We want to find the biaxial strain in the (100) plane at which SiGeSnN4 (Pm) has a minimum direct gap of 1.432 eV, give or take 0.020 eV. To find it, we run PBE in CP2K. Runs exist for 0, +1.5, +3 and +4.5 %. Those are the only settings we can pick from.

Our first setting is 0 %, and it gives 1.655 eV. So the opening run was at the edge of the range, and it gave too high a value. There is no room to go further out, which means every remaining candidate is on one side. We take +1.5 % next and get 1.564 eV. If we draw a straight line through the last two runs, it reaches the target at about +3.7 %. The nearest setting we can use is +3 %, and that gives 1.431 eV. That meets the target of 1.432 eV within the tolerance. The search took three runs in total.

Putting it all together, this table shows each run in the sequence we did them.

```json
[
  {"strain (%)": 0, "minimum direct gap (eV)": 1.655},
  {"strain (%)": 1.5, "minimum direct gap (eV)": 1.564},
  {"strain (%)": 3, "minimum direct gap (eV)": 1.431}
]
```